We searched for the biaxial strain in the (001) plane at which the in-plane stress of SnSiO4 (Cmmm) equals 4.345 GPa to within 0.500 GPa. All runs used PBE as implemented in VASP. Runs can be performed at -1.5, -0.75, +0.75 and +1.5 %, and at no other setting.

At −1.5 %, the first calculation gave −6.130 GPa. So far the result is too low. It is known that more stretching needs more tensile stress. The search therefore moves to +0.75 %. There the value is 2.734 GPa. A straight line through the last two runs reaches the target at about +1.16 %. The nearest available setting is +1.5 %, which gave 5.239 GPa. The search ends without a suitable setting. The neighbouring settings +0.75 % and +1.5 % bracket the target of 4.345 GPa. Both results lie outside the tolerance. The nearer result is 5.239 GPa, obtained at +1.5 %. Linear interpolation places the target at about +1.23 %.